The task is to find which of 10 crystals of three elements has a band gap of 2.938 eV, within 0.200 eV. We shall calculate the band gap with mBJ in VASP, taking one candidate after another. A separate method, LDA, was used to relax the crystal structures before these calculations were run. The table below lists the mean atomic mass of each candidate, which is already known.

| candidate | mean atomic mass (u) |
|---|---|
| ZnCd3S4 (P3m1) | 66.4 |
| Li2HfO3 (C2/m) | 40.1 |
| LiGaO2 (P4/mmm) | 27.2 |
| Si3GeO8 (Immm) | 23.7 |
| Ga3InAs4 (P-4m2) | 78.0 |
| Al2InP3 (P3m1) | 43.6 |
| CsPbF3 (cubic perovskite) | 79.4 |
| AlGaO3 (R3c) | 28.9 |
| Hg3SeS2 (P3m1) | 124.1 |
| AlGa3Sb4 (Pmm2) | 90.4 |

For crystals of three elements, earlier results suggest that the band gap is mostly smaller where the mean atomic mass is higher. This is our guide in choosing the next candidate.

We start with AlGa3Sb4, whose band gap comes out as 1.078 eV. The result is below the target, so the next candidate should have a lower mean atomic mass. We choose ZnCd3S4, with 66.4 u, and get 2.889 eV. This is within the tolerance, so this crystal is the one we were looking for.